Tuning the lattice parameter c of WSi2 (I4/mmm) by pressure

The pressure is varied until the calculated lattice parameter c of WSi2 (I4/mmm) comes within 0.0030 Å of 7.8074 Å. All runs use r2SCAN in GPAW 26.7.0. Runs are restricted to the settings 0, 1.5, 3, 4.5 and 6 GPa.

The first run, at 3 GPa, gives 7.7879 Å. At this stage the result was too low. It is known that pressure usually shortens the lattice parameters. Accordingly, the search moved to 0 GPa, where the calculated value was 7.8156 Å.

The straight line through the two most recent points crosses the target at about 0.9 GPa. A run at 1.5 GPa, the nearest available setting, gives 7.8016 Å. The target value, 7.8074 Å, falls between the results for 0 GPa and 1.5 GPa, which are neighbouring settings. Neither result lies within the tolerance, and the search therefore found no suitable setting. The setting 1.5 GPa comes closest, with 7.8016 Å, and a linear estimate places the target near 0.9 GPa.